## Searching crystals that contain zirconium for a target Young's modulus

One at a time, candidates from 14 crystals that contain zirconium are calculated with PET-OMAD-S in UPET 0.3.1 until one shows a Young's modulus of 170.84 GPa, within 10.00 GPa. The table below lists the formation energy of each candidate, taken from calculations made earlier.

```
candidate     structure  formation energy (eV/atom)
Zr2HfWC4             Cm                       -0.76
Na2ZrWS4          P-6m2                       -1.11
Zr2HfTiN4          P2/m                       -1.94
Zr2WMoSi4Ge4       Pmm2                       -0.35
Zr4Ag4Si5Ge3      I-42m                       -0.46
ZrHfV2W2           Pmma                       -0.09
ZrHfV2Re2          Pmma                       -0.33
ZrHf3C4           Pm-3m                       -0.99
ZrHf4NbC2N4        Amm2                       -1.56
ZrTi2NbSi8         Amm2                       -0.66
ZrSiCN           P4/mmm                       -0.46
Zr3Cu2Rh           Cmmm                       -0.34
ZrTi3C4           Pm-3m                       -0.85
ZrTiSi2          Pmn2_1                       -0.93
```

For crystals that contain zirconium, previous results indicate that the Young's modulus is mostly lower where the formation energy is higher. The search uses this to select candidates.

For ZrTiSi2, the first candidate, the calculated Young's modulus is 229.15 GPa. This is too high, so a crystal with a higher formation energy comes next: ZrTi2NbSi8, with a formation energy of -0.66 eV/atom. It gives 229.80 GPa. Against the rule of thumb, ZrTi2NbSi8 moved the value away from the target. The formation energy alone does not decide the result, and the search continues. Since the value is too high, Zr4Ag4Si5Ge3 is chosen next for its higher formation energy of -0.46 eV/atom. It yields 172.13 GPa. The result agrees with 170.84 GPa within the tolerance, which identifies this crystal as the one sought.